A crystal with a target effective hole mass among crystals of space group Cm

The question is which of 12 crystals of space group Cm has an effective hole mass of 1.317 mₑ, within 0.050 mₑ. I calculated the effective hole mass one candidate at a time with mBJ in VASP. I took the crystal structures from an earlier relaxation with PBE and did not relax them again.

Earlier calculations give the minimum direct gap of each candidate, listed in the table below.

```
candidate	minimum direct gap (eV)
ZnCd2Te3	1.7
Al2GaIn2N5	2.0
ZrTiPb2O6	3.3
Ti2SnPb3O9	2.9
Ga5Sb2As2P	0.8
Cd3TeSeS	1.2
CuAg2TeS3I	1.4
MgZn4CdO6	2.5
TaNbSe5	0.9
AlGa6Sb2As5	0.8
YAlGaN3	3.6
Zn2GaIn3O8	2.4
```

Among crystals of space group Cm, a larger minimum direct gap has mostly gone with a larger effective hole mass in earlier results. I relied on that when picking candidates.

First I calculated Ti2SnPb3O9 and got 0.789 mₑ.

The value is too low, so YAlGaN3 is tried next for its larger minimum direct gap of 3.6 eV. It gives 1.317 mₑ.

This crystal is the one I was searching for.